Search over biaxial strain in the (100) plane for a target minimum direct gap of LuTa3O9 (P2_1/m)

The aim was to find the biaxial strain in the (100) plane at which the minimum direct gap of LuTa3O9 (P2_1/m) reached 4.035 eV, within 0.008 eV. This was answered with r2SCAN calculations in VASP. No runs were possible between or beyond the listed settings, which were -2.25, -1.5, -0.75 and 0 %.

The first run, at -2.25 %, gave 4.128 eV. After the first run at an extreme setting gave a value that was too high, the search was limited to settings on one side. The result for -0.75 % was 4.056 eV. A straight line through the last two runs reached the target at about -0.31 %. The nearest setting available, 0 %, gave 4.018 eV. Between the neighbouring settings -0.75 % and 0 % the result passed through 4.035 eV, but no available setting came within the tolerance. The closest result, 4.018 eV, came from 0 %. A linear estimate put the crossing at about -0.34 %.